Finding the strain along [110] under uniaxial stress at which YN (rock salt) reaches a target volume per atom

I ask at which strain along [110] under uniaxial stress the volume per atom of YN (rock salt) reaches 15.234 Å³, within 0.020 Å³, and answer this with RPBE calculations in SIESTA. The settings available to me were -1.6, -0.8, 0, +0.8 and +1.6 %, and I have no results in between.

At 0 %, the first calculation yields 15.072 Å³. At this point my result was too low. It is known that stretching a crystal usually gives it more volume, so the next setting I chose was +0.8 %, and it yielded 15.148 Å³. A straight line through the last two runs reaches the target at about +1.71 %. The nearest available setting is +1.6 %, which gives 15.224 Å³. This matches the target of 15.234 Å³ within the tolerance, so I stopped the search after three runs.